**Data on MgSiO3 (R-3): biaxial strain in the (11-20) plane and the resulting band gap**

At which biaxial strain in the (11-20) plane does the band gap of MgSiO3 (R-3) come to 8.63 eV, within 0.05 eV? Calculations with HSE06 in VASP are used to answer this. Calculations are available only at the following settings: -3, -1.5, 0, +1.5 and +3 %.

The first run, at 0 %, gives 8.20 eV. This is too low, and one run does not show which way to move, so a second run is made at +3 %. It gives 7.53 eV.

Drawing a straight line through the last two results gives about -1.9 % for the target. The run is made at -1.5 %, the nearest available setting, and yields 8.42 eV. A linear estimate from the last two runs puts the target at about -2.6 %. The closest setting available is -3 %, and it gives 8.60 eV. That is close enough to 8.63 eV, and no further runs are made. In total four runs were needed.